A search was undertaken among 14 crystals that contain gallium for a volume per atom of 13.8 Å³, within 0.8 Å³. Candidates are treated individually, with PBE in VASP 6.6.1. The mean atomic mass of each candidate is already known and is listed in the following table.

| candidate | structure | mean atomic mass (u) |
|---|---|---|
| GaIn3Sb2As2 | P3m1 | 100.94 |
| Ca2ErGa7Fe2 | R-3m | 70.60 |
| Al2Ga2AsP3 | Pm | 45.16 |
| BaGaSnH | P3m1 | 81.69 |
| La2Ga2SbAsP2 | Pmm2 | 84.49 |
| Al6GaAs7 | R3m | 54.00 |
| YSc4GaN6 | P2/m | 35.21 |
| Al3GaIn4N8 | Pm | 45.13 |
| Ga4AsP3 | Pmm2 | 55.84 |
| La2Ga7Co | P-4m2 | 82.48 |
| ScAlGaN3 | Imm2 | 30.61 |
| Na2LiGa3Se3S3 | P31m | 49.60 |
| Lu2Ga2SbAsP2 | Pmm2 | 93.50 |
| Al6Ga2SbP7 | Cm | 39.99 |

Among crystals that contain gallium, earlier results indicate that a higher mean atomic mass mostly goes with a larger volume per atom. The selection of candidates is guided accordingly. The search started from Lu2Ga2SbAsP2, for which the calculated volume per atom is 28.0 Å³. As the value is too high, the search moved to a lower mean atomic mass, taking Al3GaIn4N8 (45.13 u). The outcome was 13.4 Å³. The search ends with Al3GaIn4N8, whose value of 13.4 Å³ satisfies the target of 13.8 Å³. In total, two runs were required.